The aim was to find which of 12 crystals that contain strontium had a Debye temperature of 452.65 K, within 10.00 K. The Debye temperature was calculated with PET-MAD-S 1.6 in UPET 0.3.1 for one candidate at a time. Previously calculated values of the volume per atom for the candidates were as follows.

| candidate | structure | volume per atom (Å³) |
|---|---|---|
| RbSr2AsI2 | P-6m2 | 39.4 |
| Sr3CaS4 | Pm-3m | 26.6 |
| Ba3SrSi4N8 | Cm | 14.9 |
| SrGa2 | P6/mmm | 25.4 |
| BaSrSn6 | Fm-3m | 29.7 |
| SrCdSi | P-6m2 | 26.8 |
| Sr2VInO6 | P4/mmm | 12.8 |
| SrLiN | P4_2/mmc | 18.0 |
| SrLa2P2Cl2 | Cc | 26.8 |
| Sr3V2O8 | R-3m | 14.0 |
| Sr2AuPd3Ge4 | C222 | 20.2 |
| SrMoGeO6 | P312 | 13.3 |

Among crystals that contain strontium, a larger volume per atom had been found mostly to go with a lower Debye temperature in earlier results. The search made use of this trend. The first candidate was SrGa2, whose Debye temperature came out as 296.18 K. The value lay below the target, so the search moved to a smaller volume per atom. For Sr3V2O8, with 14.0 Å³, the calculation gave 407.75 K. As the value fell short of the target, the next candidate was Sr2VInO6, whose volume per atom was smaller at 12.8 Å³. The result was 552.89 K. The value lay above the target, so the search moved to a larger volume per atom. For SrMoGeO6, with 13.3 Å³, the calculation gave 422.66 K. After four runs, the search was closed without a result. The rule that guided it, applied to the values already obtained, called for a volume per atom between 12.8 Å³ and 13.3 Å³. No candidate that remained untried fell within these bounds, and the nearest value found was 422.66 K, for SrMoGeO6.